Which of the crystals of space group P4/mmm has the volume per atom we want?

Which of 12 crystals of space group P4/mmm has a volume per atom of 13.538 Å³, within 0.500 Å³? Calculations with MACE-MPA-0 in MACE, one candidate at a time, can find out. The mean atomic mass of every candidate is already known and is listed below.

```
candidate   mean atomic mass (u)
HfMo3N4                    65.30
TeSe3                      91.13
Al2Ni3Cu                   48.93
La3Ti2RuO9                 50.50
Ti2SnPbSe6                 89.55
Ga2Fe                      65.10
TiCo6AgC2                  53.34
Mg2NiAu                    76.07
InCu2Ag                    87.45
WMoO6                      46.97
La2MgSnO6                  51.68
Ti2PN                      35.18
```

Earlier results for crystals of space group P4/mmm show that those with a higher mean atomic mass mostly have a larger volume per atom as well, which helps guide the choice. The search starts with TeSe3, which gives 25.587 Å³. Above the target, then. Next in line is Ti2PN, chosen for its lower mean atomic mass of 35.18 u, and it gives 12.351 Å³. By a linear estimate from the last two results, the target lies near a mean atomic mass of 40.20 u. The closest remaining candidate is WMoO6, at 46.97 u, which yields 14.337 Å³. After three runs, the search ends without a match. Judging by the results so far and the rule that steered the search, the crystal being sought should have a mean atomic mass between 35.18 u and 46.97 u, yet none of the untried candidates falls in that range. The nearest result came from WMoO6, at 14.337 Å³.